### Finding the biaxial strain in the (11-20) plane that gives GaInAsP (P3m1) a chosen band gap

Task: find the biaxial strain in the (11-20) plane at which GaInAsP (P3m1) has a band gap of 0.616 eV, give or take 0.007 eV. Each run uses r2SCAN+D4 in VASP 6.6.1. Structural relaxation was done first, with PBEsol, not with the method used for the values here. Bear in mind that the runs are limited to -0.5, 0, +0.5 and +1 %.

At 0 %, the starting point, the value is 0.747 eV. The value is above the target. To find out which way to move, we add a run at -0.5 %. This gives 0.753 eV. That step went the wrong way. We turn back and try +0.5 %, on the other side. It gives 0.684 eV. The change was in the right direction but too small. At +1 %, further along, we get 0.617 eV. The result falls within the tolerance. No further runs are needed.